Which of 10 sheets that contain sulfur has an electron affinity of 4.28 eV, within 0.03 eV? The electron affinity is calculated with rSCAN in GPAW 26.7.0, one candidate at a time. Before these calculations, the structures had already been relaxed with r2SCAN. For each candidate, the band gap comes from earlier calculations. They are listed below.

```json
[
  {"candidate": "NbS2I2", "band gap (eV)": 1.73},
  {"candidate": "TiPt2TeSe4S", "band gap (eV)": 0.20},
  {"candidate": "InS", "band gap (eV)": 2.18},
  {"candidate": "In3TeSeS", "band gap (eV)": 1.83},
  {"candidate": "NbS2Cl2", "band gap (eV)": 1.94},
  {"candidate": "NbS2Br2", "band gap (eV)": 1.88},
  {"candidate": "Ga3TeSeS", "band gap (eV)": 2.16},
  {"candidate": "PtSnSe2S2", "band gap (eV)": 1.46},
  {"candidate": "In2SeS", "band gap (eV)": 2.02},
  {"candidate": "VReS4", "band gap (eV)": 1.15}
]
```

For sheets that contain sulfur, the band gap and the electron affinity tend to move in opposite directions. Earlier results show that a larger band gap mostly means a smaller electron affinity. The search follows that hint.

The first calculation is for VReS4. It yields 4.71 eV.

That is too high, so the next candidate should have a larger band gap. The choice is In3TeSeS, whose band gap is 1.83 eV. It gives 4.27 eV.

This crystal is the one the search was looking for.